The aim is to find the biaxial strain in the (100) plane at which NaLiMg2F6 (Amm2) reaches a strain normal to the plane of 0.91 %, to within 0.09 %. We use PBEsol+D3 calculations, run in SIESTA 5.4.2. The settings we can compute are limited to -2, -1, +1 and +2 %.

Our first run is at +2 % and gives -0.83 %. With the value too low at this point, the physics helps: a crystal that is stretched in a plane usually gets thinner across it. Following that, the next setting is +1 %, which gave -0.44 %. From a straight line through the two latest points, the target should lie near -2.5 %. At -2 %, the nearest available setting, we get 0.94 %. That falls within the tolerance, which finishes the search after three runs.